Which of the 12 films that contain cadmium has an ionisation energy of 4.924 eV, within 0.050 eV? To answer this, candidates were calculated one after another with LAK in VASP. Structural relaxation had been performed separately, using PBEsol, before the properties were calculated.

Earlier calculations provide the band gap of each candidate. These are collected in the following table.

\begin{tabular}{lrrr}
\hline
candidate & crystal structure & film & band gap (eV) \\
\hline
CdS(110) & – & 10 Å, S at the surface & 2.254 \\
ZnCdSeS(11-20) & P3m1 & 8.1 Å & 2.681 \\
MgZn2CdTe4(010) & Cm & 4.4 Å & 2.747 \\
MgZnCd3Te5(11-20) & R3m & 9.0 Å & 2.231 \\
HgCdTe2(11-20) & R3m & 4.6 Å & 1.819 \\
Cd2As2O7(110) & C2/m & 16.4 Å & 2.542 \\
ZnCdTeSe(11-20) & P3m1 & 6.4 Å & 2.298 \\
Be4CdSe5(100) & I-4m2 & 7.4 Å & 2.266 \\
MgCdSeS(11-20) & R3m & 8.3 Å & 2.937 \\
Cd2SeS(11-20) & P3m1 & 4.2 Å & 2.694 \\
CdPbTeSe(11-20) & P3m1 & 9.2 Å & 1.711 \\
Cd5Te2SeS2(11-20) & R3m & 4.3 Å & 2.408 \\
\hline
\end{tabular}

Earlier data for films that contain cadmium suggest that the band gap and the ionisation energy vary together: where the band gap is larger, the ionisation energy is mostly higher as well. The choice of candidates followed this pattern.

For the first candidate, ZnCdTeSe(11-20), the calculation gave 5.739 eV. To lower the value, a candidate with a smaller band gap was selected. HgCdTe2(11-20), with 1.819 eV, gave 5.234 eV. With the result above the target, the search moved to CdPbTeSe(11-20), whose band gap is smaller at 1.711 eV, and obtained 4.951 eV. This crystal thus satisfies the target of 4.924 eV and concludes the search.